### Pressure needed for a chosen lattice parameter c in LaCu2 (P6/mmm)

The aim here is to find the pressure at which LaCu2 (P6/mmm) has a lattice parameter c of 3.8108 Å, give or take 0.0050 Å. Each run uses PBE in VASP 6.6.1. The available settings are limited to 0, 1, 2 and 3 GPa.

The first run, at 0 GPa, gives 3.8461 Å.
So far the result is too high, and pressure usually shortens the lattice parameters. That points to 2 GPa, and the run there gives 3.7773 Å.
By a linear estimate from the last two points, the target sits at about 1.0 GPa. The run at 1 GPa, the closest available, gives 3.8106 Å.
That falls within tolerance, which finishes the search in three runs.